LaAlO3 (cubic perovskite): the share of La replaced by Y required for a prescribed mean nearest-neighbour distance

To determine at which share of La replaced by Y the mean nearest-neighbour distance of LaAlO3 (cubic perovskite) comes to 2.0616 Å (within 0.0030 Å), we performed a series of PBE calculations with VASP. Runs can be carried out only at 0, 25, 50, 75 and 100 %, with no intermediate settings.

At 100 %, the initial run returns 2.0103 Å. With the first run placed at one end of the range of settings and its result too low, all remaining candidates lie on a single side. Among them, 75 % comes next, and it gives 2.0213 Å. Moving in the same direction to 50 %, since the last step had not gone far enough, we find 2.0342 Å. The last step went in the right direction but not far enough, so we continued further to 0 %, which gives 2.0632 Å. The value is within the tolerance, which ends the search.